The question here is which of 12 crystals with the cubic perovskite structure has an elastic constant C11 of 85.64 GPa, within 10.00 GPa. The elastic constant C11 is calculated with SevenNet-0 in SevenNet 0.13.0, one candidate at a time. For reference, these are the mean nearest-neighbour distances of the candidates, known from earlier calculations:

| candidate | mean nearest-neighbour distance (Å) |
|---|---|
| ScFeS3 | 2.349 |
| HgReO3 | 2.144 |
| BaInF3 | 2.607 |
| TaZnO3 | 2.165 |
| LaCuO3 | 2.097 |
| CsCdF3 | 2.473 |
| SrGeO3 | 2.089 |
| KPdF3 | 2.335 |
| CsBaH3 | 2.763 |
| BaInH3 | 2.334 |
| CaNbO3 | 2.192 |
| CsGaCl3 | 2.826 |

For crystals with the cubic perovskite structure, earlier results suggest that the mean nearest-neighbour distance and the elastic constant C11 mostly move in opposite directions: a larger mean nearest-neighbour distance tends to mean a lower elastic constant C11. I chose the candidates with this in mind.

I started with TaZnO3, which gave 339.05 GPa.

Since the result is above the target, I moved to a larger mean nearest-neighbour distance and took CsBaH3 (2.763 Å), which gave 25.74 GPa.

The linear estimate from the last two results is a mean nearest-neighbour distance of about 2.649 Å. The remaining candidate nearest to that is BaInF3, at 2.607 Å, and it gave 52.27 GPa.

Too low, so the search moved to a smaller mean nearest-neighbour distance. The next candidate, CsCdF3 with 2.473 Å, gave 92.64 GPa.

That matches the target of 85.64 GPa within the tolerance, so this is the crystal I was looking for. It took four runs to find it.